Our goal is a crystal with an ionisation energy of 4.990 eV, within 0.090 eV, among 11 films that contain silicon. With PBEsol in the unnamed code, we calculate one candidate at a time until we find one.

Before starting, we gather the band gap of each candidate from earlier calculations in the following table.

| candidate | crystal structure | film | band gap (eV) |
|---|---|---|---|
| Cs2SiF6(110) | Fm-3m | 6.3 Å | 6.515 |
| Si2Sn(100) | Imma | 8.1 Å, H-capped | 0.663 |
| CdCu2SiTe4(100) | I-42m | 15.2 Å | 0.620 |
| Si3SnH(100) | – | 13 Å, H-capped, H at the surface | 0.789 |
| Si3Ge2SnC2(11-20) | P3m1 | 3.6 Å | 0.936 |
| SiGe2Pb(11-20) | P3m1 | 10.4 Å | 0.233 |
| Si6GeC(11-20) | R3m | 3.7 Å | 0.497 |
| SiS2(110) | I-42d | 7.8 Å | 2.282 |
| Si7C(010) | Cm | 3.6 Å | 0.691 |
| HfSiC2(11-20) | R3m | 8.2 Å | 0.744 |
| Si2N2O(010) | Cmc2_1 | 11.0 Å | 3.139 |

Since earlier results for films that contain silicon show that those with a larger band gap mostly have a higher ionisation energy, we let the band gap guide our choice.

We begin the search with CdCu2SiTe4(100), obtaining an ionisation energy of 5.231 eV.

Too high. A crystal with a smaller band gap should bring us closer, so we try SiGe2Pb(11-20) with 0.233 eV, which gives 4.647 eV.

From the last two results, a linear estimate gives a band gap of roughly 0.460 eV. Among the candidates left, Si6GeC(11-20) is nearest with 0.497 eV. The result is 5.005 eV.

This crystal is therefore the one we were looking for, and the search ends here.